The task is to pick, from 10 crystals that contain copper, one with a minimum direct gap of 2.026 eV, allowing 0.070 eV either way. The minimum direct gap of each candidate is calculated with HSEsol in VASP, one at a time. The structures themselves come from an earlier relaxation with r2SCAN, not from the method used for the properties. Here are the candidates with their mean atomic mass, which is known in advance.

```json
[
  {"candidate": "InCuSeS (Cc)", "mean atomic mass (u)": 72},
  {"candidate": "CsCu2Br3 (Cmcm)", "mean atomic mass (u)": 83},
  {"candidate": "Cu2S (Pn-3m)", "mean atomic mass (u)": 53},
  {"candidate": "LuCuHgAs2 (P3m1)", "mean atomic mass (u)": 118},
  {"candidate": "Cu2GeS3 (Cc)", "mean atomic mass (u)": 49},
  {"candidate": "Cu2O (Pn-3m)", "mean atomic mass (u)": 48},
  {"candidate": "TlCu7O4 (P2/m)", "mean atomic mass (u)": 59},
  {"candidate": "ZnCu2GeSe4 (I-42m)", "mean atomic mass (u)": 73},
  {"candidate": "CuAgS (Cmcm)", "mean atomic mass (u)": 68},
  {"candidate": "LuCdCuAs2 (P3m1)", "mean atomic mass (u)": 100}
]
```

For crystals that contain copper, earlier results show that the mean atomic mass and the minimum direct gap mostly move in opposite directions, so that a higher mean atomic mass goes with a smaller minimum direct gap. We used this trend to pick the next candidate. First we calculate LuCdCuAs2, which gives 1.000 eV. Since we are below the target, we look for a lower mean atomic mass. For ZnCu2GeSe4 it is 73 u, and the result is 0.753 eV. The result for ZnCu2GeSe4 moved away from the target, against the rule of thumb. So the mean atomic mass is not all that counts, and we continue the search. Since we are below the target, we look for a lower mean atomic mass. For Cu2O it is 48 u, and the result is 2.022 eV. This is the crystal we were looking for, so the search ends here after three runs.